Finding the pressure that gives Ti2SnPb3O9 (P4/mmm) a desired lattice parameter c

Suppose we need the lattice parameter c of Ti2SnPb3O9 (P4/mmm) to be 11.82 Å, within 0.01 Å. Calculations with PBEsol in VASP tell us which pressure achieves this. Calculations are available only at the following settings: 0, 3, 6 and 12 GPa.

The search opens with a run at 0 GPa, which gives 11.88 Å.

The value so far is too high. Since pressure usually shortens the lattice parameters, the next setting to try is 3 GPa, which gives 11.82 Å. Since this agrees with 11.82 Å within the tolerance, the search is complete after two runs.